Picking one crystal from crystals that contain calcium by its density

Goal: find which of 11 crystals that contain calcium has a density of 4.459 g/cm³, within 0.100 g/cm³. The density is calculated for one candidate at a time with PBE in the unnamed code.

The mean atomic mass is already known for every candidate and is listed below.

| candidate | structure | mean atomic mass (u) |
|---|---|---|
| Ca2Mg4As3N | Cm | 41.61 |
| BaCaSn2O6 | I-42m | 51.08 |
| Ca3LaSn2 | P-3m1 | 82.76 |
| Ca4Mg3Ge4Pb | P-43m | 60.91 |
| Ca2Sc2O5 | Ima2 | 27.78 |
| CaMg2AsN | C2/m | 35.52 |
| CaMgNb2P4 | P4/mmm | 46.76 |
| CaZn5 | P6/mmm | 61.16 |
| Ca4P2O | I4/mmm | 34.04 |
| BaCaCl2F2 | Imma | 47.72 |
| Ca2Sn | P6_3/mmc | 66.29 |

In crystals that contain calcium, mean atomic mass is a useful guide, since earlier results mostly pair a higher mean atomic mass with a higher density.

The search begins with Ca2Sc2O5, whose density is 3.326 g/cm³. Since the value is too low, Ca2Mg4As3N is tried next for its higher mean atomic mass of 41.61 u. It gives 3.221 g/cm³. The result for Ca2Mg4As3N moved away from the target, against the rule of thumb, so the mean atomic mass is not all that counts. The search goes on. Since the value is too low, Ca4Mg3Ge4Pb is tried next for its higher mean atomic mass of 60.91 u. It gives 3.711 g/cm³. To raise the result, the next crystal has a higher mean atomic mass: Ca2Sn, at 66.29 u. Its calculation gives 3.624 g/cm³. Against the rule of thumb, Ca2Sn moved the result away from the target. So the mean atomic mass is not the only factor. Searching on. To raise the result, the next crystal has a higher mean atomic mass: Ca3LaSn2, at 82.76 u. Its calculation gives 4.410 g/cm³. That matches the target of 4.459 g/cm³ within the tolerance. Search done after five runs.